The question is which of 11 crystals of three elements has a Debye temperature of 458.37 K, to within 10.00 K. To answer it, we calculate the Debye temperature candidate by candidate, using PBEsol in the unnamed plane-wave code. The mean atomic mass is already known for every candidate. Here it is:

| candidate | mean atomic mass (u) |
|---|---|
| Y4InN5 (R-3m) | 54 |
| NiCuRu (P3m1) | 74 |
| Cu3Ag3Sn2 (P-6m2) | 94 |
| GaBP2 (Cm) | 36 |
| TaCo2Rh (P4/mmm) | 100 |
| MgSiP2 (I-42d) | 29 |
| Lu2Ge2O7 (Fd-3m) | 55 |
| CuInS2 (I-42d) | 61 |
| YAlN2 (C2/m) | 36 |
| GaBP2 (P3m1) | 36 |
| NiIrSi2 (Pmc2_1) | 77 |

Earlier results tell us something useful about crystals of three elements: when the mean atomic mass is higher, the Debye temperature is mostly lower. This guides which candidate we pick. We start with Lu2Ge2O7. Its Debye temperature comes out as 570.76 K. To bring the value down, we go to a crystal with a higher mean atomic mass: NiIrSi2, at 77 u. This gives 401.64 K. The linear estimate from the last two results is a mean atomic mass of about 70 u. Among those left, NiCuRu is nearest at 74 u, and its result is 461.69 K. With 461.69 K for NiCuRu, we have reached the target of 458.37 K, after three runs.